The aim is to find, among 12 crystals that contain cadmium, one with a bulk modulus of 108 GPa within 4 GPa. Candidates are calculated one by one using PET-OMat-S in UPET. The candidates and their volume per atom, as found in earlier calculations, are as follows.

| candidate | volume per atom (Å³) |
|---|---|
| Zn2Cd2Te3Se (Pmm2) | 31.202 |
| MgCd3S4 (P-43m) | 25.355 |
| Cd4HgTe5 (Imm2) | 36.494 |
| Cr12CdHgGe2 (Fm-3) | 12.942 |
| Mg4ZnCdO6 (P-3m1) | 10.390 |
| Cd5TeSe3S (Imm2) | 30.318 |
| MgZn3Cd2O6 (P3m1) | 13.825 |
| Zn2CdTe3 (P6_3mc) | 31.756 |
| CdNiTe2 (Cm) | 28.840 |
| Mn2CdPdSb2 (R3m) | 22.685 |
| CdSnO2 (P4/mmm) | 15.136 |
| ErYGaCd (F-43m) | 24.151 |

The choice of candidate is guided by earlier results for crystals that contain cadmium: in these, the volume per atom and bulk modulus mostly move in opposite directions, so a larger volume per atom points to a lower bulk modulus.

For the first candidate, Mn2CdPdSb2, the result is 63 GPa. Too low. The next choice is CdSnO2, whose volume per atom of 15.136 Å³ is smaller, and it yields 110 GPa. The value is close enough to 108 GPa, so this is the crystal required.